Mean nearest-neighbour distance of ZnSiN2 (Pna2_1) as a function of biaxial strain in the (010) plane

Calculations with r2SCAN in VASP 6.6.1 are used to locate the biaxial strain in the (010) plane at which the mean nearest-neighbour distance of ZnSiN2 (Pna2_1) equals 1.823 Å to within 0.001 Å. Runs are available only at 0, +0.8, +1.6 and +2.4 %.

At 0 %, the starting point, the result is 1.813 Å.

The result so far is too low. Since stretching a crystal usually moves its atoms apart, the next run uses +1.6 %, which gives 1.820 Å.

A straight line through the last two runs reaches the target at about +2.29 %. The nearest available setting, +2.4 %, gives 1.823 Å.

The value falls inside the tolerance, and the search ends here.